Strain along [010] under uniaxial stress and the volume per atom of ZrHfTe2Se2 (Pm)

This section asks one question. What strain along [010] under uniaxial stress gives ZrHfTe2Se2 (Pm) a volume per atom of 26.146 Å³, within 0.030 Å³? Runs with PBE+D3(BJ) in VASP settle it. We can compute results at -2, -1, 0, +1 and +2 %, and at no other setting.

At +1 %, the first run yields 26.663 Å³. The value so far is too high. It is known that stretching a crystal usually gives it more volume. The next run therefore used 0 % and gave 26.495 Å³. The last two runs suggest, on a straight line, about -2.1 %. So the next run is at -2 %, the nearest setting. It gives 26.156 Å³. This is close enough to the target of 26.146 Å³. The search stops here.